The target is a band gap of 5.61 eV with a tolerance of 0.10 eV, among 9 sheets that contain magnesium. Calculations use PW91 in GPAW 26.7.0, one candidate at a time. Known mean nearest-neighbour distances from earlier calculations, one per candidate:

```
candidate,mean nearest-neighbour distance (Å)
Mg3Br4Cl2,2.6014
MgBr2,2.6977
Mg2SnBr6,2.7338
Mg2GeBr6,2.7142
MgCl2,2.5216
Mg3BrCl5,2.5388
Mg3Br5Cl,2.6261
MgCdCl4,2.5574
Mg2PbBr6,2.7386
```

The choice follows a trend from earlier results for sheets that contain magnesium: where the mean nearest-neighbour distance is larger, the band gap is mostly smaller.

The first calculation, for MgCdCl4, gives a band gap of 4.16 eV. Since the value falls short of the target, we pick MgCl2, with a smaller mean nearest-neighbour distance of 2.5216 Å. Its result is 6.00 eV. By a linear estimate, the target corresponds to a mean nearest-neighbour distance of about 2.5292 Å. The next candidate is Mg3BrCl5, nearest at 2.5388 Å, which gives 5.59 eV. The result meets the target, so this crystal ends the search.